# Picking out one of the copper-doped crystals that contain silicon by its substitution energy

The aim is to find, among 13 copper-doped crystals that contain silicon, a crystal whose substitution energy is 1.963 eV to within 0.100 eV. Each candidate is calculated in turn with MACE-MPA-0 using MACE.

The table below lists the change in volume per atom for each candidate, taken from earlier calculations.

| candidate | crystal structure | defect | change in volume (%) |
|---|---|---|---|
| Pd2Si | antifluorite | Cu-doped, cell of 24 atoms | -0.45 |
| CoNiSi4 | P4/mmm | Cu-doped, cell of 24 atoms | 1.17 |
| ZrNi2Si2 | I4/mmm | Cu-doped, cell of 25 atoms | 0.31 |
| TiNiSi4 | P4/mmm | Cu-doped, cell of 24 atoms | 0.78 |
| Ni4Pt4Si5Ge3 | Pm | Cu-doped, cell of 32 atoms | 0.46 |
| CoSi | P2_13 | Cu-doped, cell of 32 atoms | 0.66 |
| Mg4SiGeO8 | Ima2 | Cu-doped, cell of 28 atoms | 0.53 |
| PdPtSi | half-Heusler | Cu-doped, cell of 24 atoms | -0.52 |
| SiS2 | I-42d | Cu-doped, cell of 24 atoms | 3.09 |
| SiC | P3m1 | Cu-doped, cell of 70 atoms | 0.45 |
| Co2NiSiGe | P-6m2 | Cu-doped, +1.5% biaxial strain in the (0001) plane, cell of 30 atoms | 0.46 |
| CoNi3Si8 | P4/mmm | Cu-doped, cell of 48 atoms | 0.75 |
| GaNi6Si | P4/mmm | Cu-doped, cell of 32 atoms | 0.22 |

Since earlier results for copper-doped crystals that contain silicon show that a larger change in volume per atom mostly comes with a higher substitution energy, that relation is used to decide which candidate to try.

The search begins with Cu-doped Pd2Si, for which the substitution energy is 1.100 eV.

The value falls short, so the next choice is Cu-doped GaNi6Si, whose change in volume per atom of 0.22 % is larger. Its result is 0.263 eV.

The result for Cu-doped GaNi6Si moved away from the target, against the rule of thumb, so the change in volume per atom is evidently not all that matters. The search continues regardless. Being too low, this calls for a candidate with a change in volume per atom that is larger. Cu-doped TiNiSi4, at 0.78 %, gives 1.496 eV.

A linear estimate from the last two results points to a change in volume per atom of roughly 0.99 %. The nearest remaining crystal is Cu-doped CoNiSi4 (1.17 %), and its result is 1.962 eV.

This is the one we were after, which ends the search after four runs.